Here we search 13 crystals with the fluorite structure for a Grüneisen parameter of 1.656 within 0.040. We run LDA calculations in Quantum ESPRESSO, one candidate after the other. The table below lists the Debye temperature of each candidate, taken from earlier calculations.

<table>
<tr><th>candidate</th><th>elastic Debye temperature (K)</th></tr>
<tr><td>NbH2</td><td>589.22</td></tr>
<tr><td>LaH2</td><td>335.74</td></tr>
<tr><td>SrCl2</td><td>251.65</td></tr>
<tr><td>HgF2</td><td>197.75</td></tr>
<tr><td>VH2</td><td>823.39</td></tr>
<tr><td>CaF2</td><td>531.64</td></tr>
<tr><td>CaCl2</td><td>299.69</td></tr>
<tr><td>CaH2</td><td>609.07</td></tr>
<tr><td>SrF2</td><td>386.41</td></tr>
<tr><td>CoSi2</td><td>556.42</td></tr>
<tr><td>BaCl2</td><td>205.12</td></tr>
<tr><td>BaF2</td><td>287.37</td></tr>
<tr><td>CdF2</td><td>335.76</td></tr>
</table>

Earlier results for crystals with the fluorite structure suggest a trend: a higher Debye temperature usually comes with a smaller Grüneisen parameter. The choice of candidates follows this trend.

We start with CaF2. Its Grüneisen parameter is 1.707. The result is above the target, so the next candidate should have a higher Debye temperature. We take CoSi2, whose Debye temperature is 556.42 K, and get 1.660. This result agrees with 1.656 within the tolerance, and the search ends with this crystal after two runs.